## Selecting a crystal from crystals that contain sulfur by its shear modulus

In this section I try to find which of 14 crystals that contain sulfur has a shear modulus of 24.60 GPa to within 1.00 GPa, calculating the shear modulus of one candidate after another with PET-OMAD-S in UPET 0.3.1. For each of the candidates, the formation energy had already been calculated previously, and the values are listed below.

```
candidate,structure,formation energy (eV/atom)
Hg3Te2S,I-4m2,-0.131
MgCd2TeS2,P3m1,-0.731
Hf4SeS7,R3m,-1.562
CdHg4S5,R3m,-0.277
YS,rock salt,-2.158
Ca3SnS,Pm-3m,-1.164
Mg4Te3S,Pm-3m,-0.906
Mg5TeSe2S2,Cm,-1.228
Zn5Te2SeS2,I-4m2,-0.585
Zn3Cd2SeS4,R3m,-0.699
Sc2GeS4,Cccm,-1.410
Mg4Te2SeS,Aem2,-1.056
Na2Mg3P2S,P4/mmm,-0.581
TiSn3Se4S4,Cm,-0.572
```

Earlier results for crystals that contain sulfur show that those with a higher formation energy mostly have a lower shear modulus, and this trend was used to guide the choice of candidates. The first calculation was done for Mg5TeSe2S2, and the result is 41.37 GPa. As this is too high, a crystal with a higher formation energy was needed, so CdHg4S5 (formation energy of -0.277 eV/atom) came next and gave 13.80 GPa. From a linear estimate based on the last two results, the target lies at a formation energy of about -0.650 eV/atom. I therefore chose Zn3Cd2SeS4, the nearest remaining candidate with -0.699 eV/atom, which gives 24.25 GPa. Since this result lies within the tolerance, this crystal is the one being looked for, and the search was complete after three runs.